The search covers 8 crystals of space group I4_1/amd. The target is a minimum direct gap of 2.52 eV with a tolerance of 0.05 eV, and each candidate is calculated singly with optB88-vdW in SIESTA 5.4.2.

Previous calculations have determined the mean nearest-neighbour distance of all candidates. The table gives these results.

```
candidate	mean nearest-neighbour distance (Å)
MgZnO2	2.119
NaLuO2	2.256
YVO4	1.821
LaVO4	1.855
ScVO4	1.789
ZrO2	2.086
HfO2	2.069
CaZnO2	2.116
```

For crystals of space group I4_1/amd, those with a larger mean nearest-neighbour distance have mostly shown a larger minimum direct gap in earlier results. The choice of the next candidate follows this pattern.

1. First, MgZnO2 is examined. Its minimum direct gap is 2.99 eV.
2. The value exceeds the target, so the search moves to a smaller mean nearest-neighbour distance. The next candidate, HfO2, has 2.069 Å. It yields 4.57 eV.
3. The rule of thumb fails for HfO2, whose result lies further from the target. Other factors besides the mean nearest-neighbour distance must play a role. The search proceeds. Since the result is too high, a candidate with a smaller mean nearest-neighbour distance is chosen. ScVO4 has a mean nearest-neighbour distance of 1.789 Å and gives 2.51 eV.

This is the crystal that was looked for. No further candidate needs to be examined.